**Strain along [110] under uniaxial stress and the volume per atom of TaRu3 (Cu3Au type)**

The task is to find the strain along [110] under uniaxial stress that brings the volume per atom of TaRu3 (Cu3Au type) to 13.98 Å³. A deviation of up to 0.01 Å³ is accepted. We use LDA in GPAW. We can compute results at 0, +0.5, +1 and +1.5 %, and at no other setting.

The search begins at +1.5 %, with a result of 14.07 Å³.

The value so far is too high. It is known that stretching a crystal usually gives it more volume. The next run therefore used +0.5 % and gave 14.01 Å³.

A linear estimate from the last two runs points to about 0.00 %. We run the closest setting, 0 %, and get 13.98 Å³.

This is within the tolerance, and the search ends.